We want the thickness of a film with (0001) faces at which Ti4Al3 (P6_3/m) has a density of states near the Fermi level of 0.575 states/eV per atom, to within 0.010 states/eV per atom, and we find it with HSE06 calculations in the unnamed plane-wave code. Before these calculations, the structures had been relaxed with r2SCAN. Only 4.5, 6.7, 9 and 11.2 Å are available as settings for the runs.

To begin with, a run at 6.7 Å gives 0.715 states/eV per atom. That is too high, and a single run does not show which way to go, so the next run is at 11.2 Å. It gives 0.553 states/eV per atom.

With the target caught between 6.7 Å and 11.2 Å, 9 Å is the natural next step. It gives 0.578 states/eV per atom. That is close enough, and the search ends.